## Searching crystals of space group I-4m2 that contain platinum for a target formation energy

This search covers 11 crystals of space group I-4m2 that contain platinum. The goal is a formation energy of -0.727 eV/atom within 0.030 eV/atom, and candidates are calculated one after another using PBEsol in the unnamed code.

Earlier calculations give the following values of volume per atom for the candidates:

| candidate | volume per atom (Å³) |
|---|---|
| ZrPtRuSi2 | 15.4 |
| PdPtSi | 15.2 |
| PdPtGe | 16.2 |
| Cu2PtRh | 13.0 |
| AlCuPt2 | 13.9 |
| Cu2AgPt | 13.7 |
| SmGa3Pt | 18.6 |
| YGa3Pt | 17.8 |
| CeGa3Pt | 18.3 |
| PtGe | 16.7 |
| TiPtRuSi2 | 14.9 |

Earlier results for crystals of space group I-4m2 that contain platinum show that those with a larger volume per atom mostly have a lower formation energy. We use this to guide the choice of the next candidate. Run 1: TiPtRuSi2, giving -0.671 eV/atom. Too high. We move to a crystal with a larger volume per atom, namely PdPtSi (15.2 Å³), which gives -0.725 eV/atom. That result is within the tolerance, so this crystal is the one sought.